Our target is a formation energy of −0.4819 eV/atom, within 0.0400 eV/atom, among 11 crystals that contain vanadium. Candidates are calculated one at a time with MACE-MPA-0 in MACE 0.3.16.

For reference, the table below lists the volume per atom of each candidate, taken from earlier calculations.

<table>
<tr><th>candidate</th><th>volume per atom (Å³)</th></tr>
<tr><td>VSb3N5 (Cm)</td><td>16.2</td></tr>
<tr><td>VCo2 (CdI2 type)</td><td>11.5</td></tr>
<tr><td>HfV2Si (Heusler)</td><td>14.9</td></tr>
<tr><td>VW2Si5Ge (Cm)</td><td>13.5</td></tr>
<tr><td>TaNb2VN4 (R-3m)</td><td>10.5</td></tr>
<tr><td>NbVN2 (Cm)</td><td>10.0</td></tr>
<tr><td>Zr2HfVN4 (P4mm)</td><td>11.5</td></tr>
<tr><td>TiNbVCo9 (P4mm)</td><td>11.6</td></tr>
<tr><td>NbVN2 (Ama2)</td><td>9.8</td></tr>
<tr><td>Ti2VMn2Zn3 (Amm2)</td><td>14.3</td></tr>
<tr><td>Ta2NbV2CrC4 (Pm)</td><td>11.4</td></tr>
</table>

Earlier results for crystals that contain vanadium show that those with a larger volume per atom mostly have a higher formation energy, and we use this to guide the choice among them.

First in line is NbVN2 (Ama2). Its formation energy is −0.9804 eV/atom. Since the value is too low, the next candidate should have a larger volume per atom. We chose TiNbVCo9, with 11.6 Å³, and found −0.1984 eV/atom. From a linear estimate based on the last two results, the target corresponds to a volume per atom near 10.9 Å³. The closest remaining candidate is TaNb2VN4 (10.5 Å³), which yields −0.9422 eV/atom. Drawing a straight line through the last two points, we expect the target at a volume per atom of roughly 11.2 Å³. Ta2NbV2CrC4, at 11.4 Å³, is the nearest of those remaining and gives −0.4581 eV/atom. The result falls within the tolerance, so this is the crystal the search was after.